Among 14 crystals of space group P6/mmm that contain boron, one with a mean nearest-neighbour distance of 2.002 Å within 0.020 Å is the goal. We compute the mean nearest-neighbour distance candidate by candidate with PBEsol in VASP 6.6.1. The known mean atomic mass of the candidates is collected in the following table.

```
candidate    mean atomic mass (u)
CrB2                           25
NbB2                           38
YB2                            37
ScFe3B2                        39
FeB2                           26
DyIr3B2                       127
Mg3ScB8                        17
YCo3B2                         48
LuIr3B2                       129
TaW2B6                         68
ScB2                           22
La2Pt3Ru3B4                   101
LaYRu6B4                       73
LaB2                           54
```

Among crystals of space group P6/mmm that contain boron, a higher mean atomic mass mostly goes with a larger mean nearest-neighbour distance, as earlier results show. The search uses this to pick candidates.

1. First in line is ScFe3B2, with a calculated mean nearest-neighbour distance of 2.179 Å.
2. The value lies above the target, and Mg3ScB8, with a lower mean atomic mass of 17 u, comes next. The calculation yields 2.001 Å.

This crystal is the one the search looks for, so the search ends.